Using rev-vdW-DF2 in Quantum ESPRESSO 7.5, I looked for the pressure that brings the lattice parameter a of InBN2 (R32) to 5.0973 Å, to within 0.0030 Å. I should say that runs are possible at 0, 4, 8 and 12 GPa and at nothing in between.

The first setting tried was 0 GPa, and it gave 5.1218 Å.

The value so far is too high. Since pressure usually shortens the lattice parameters, the next setting belongs on the side that corrects this, so I tried 4 GPa, which gives 5.0969 Å.

That meets the target within the tolerance, so there was no need to go further. In all, the search used two runs.